### Matching a wanted bulk modulus within crystals that contain lithium

We look for a crystal with a bulk modulus of 37.6 GPa, give or take 3.0 GPa, among 8 crystals that contain lithium. Each candidate is calculated in turn with LDA in VASP. We start from results that are already available. Earlier calculations give the following values of volume per atom for the candidates.

```
candidate     structure  volume per atom (Å³)
LiAlTe2            R-3m                 23.13
CaLi2       cubic Laves                 25.58
Li2S       antifluorite                 14.42
Li2O       antifluorite                  7.61
Li2Te      antifluorite                 21.56
LiAlCu2         Heusler                 11.91
Li2Se      antifluorite                 16.75
Li5Br2Cl3          R-3m                 16.70
```

In crystals that contain lithium, as earlier results show, the bulk modulus mostly decreases as the volume per atom becomes larger. This served as our guide in the search.

The search begins with Li2O. Its bulk modulus is 93.8 GPa.

Since the value is too high, the next choice is Li2Se, with a larger volume per atom of 16.75 Å³. Its result is 38.7 GPa.

This crystal is the one the search was after. Finding it took two runs in total.